Here the task is to tune the strain along [110] under uniaxial stress until the uniaxial stress of HfO2 (P4_2/nmc) is 3.619 GPa, within 0.700 GPa. The runs are done with PBEsol in VASP. Keep in mind that runs exist for -1.6, -0.8, +0.8 and +1.6 % only.

The first run, at −1.6 %, gives −7.617 GPa.

The current value is too low. We know that more stretching needs more tensile stress. That points to −0.8 % as the next setting, and it gives −3.787 GPa.

From a straight line through the last two points, the target should lie near +0.75 %. The closest setting we can use is +0.8 %, and there the result is 3.711 GPa.

That is close enough to the target of 3.619 GPa, and we stop after three runs.

Here are all of these runs together, in the order we carried them out.

| strain (%) | uniaxial stress (GPa) |
|---|---|
| −1.6 | −7.617 |
| −0.8 | −3.787 |
| 0.8 | 3.711 |